This workflow looks for the biaxial strain in the (001) plane that brings the mean nearest-neighbour distance of K2Se (antifluorite) to 3.345 Å, allowing a deviation of 0.003 Å, and answers the question with PBEsol calculations in VASP. No runs can be made between the listed settings, which are -1.5, 0, +1.5 and +3 %.

The search begins at 0 %, where the calculation gives 3.299 Å.

The value obtained so far is too low. Because stretching a crystal usually moves its atoms apart, the search moves to +3 %, which gives 3.344 Å. This result lies within the tolerance around the target of 3.345 Å, so the search stops here after two runs.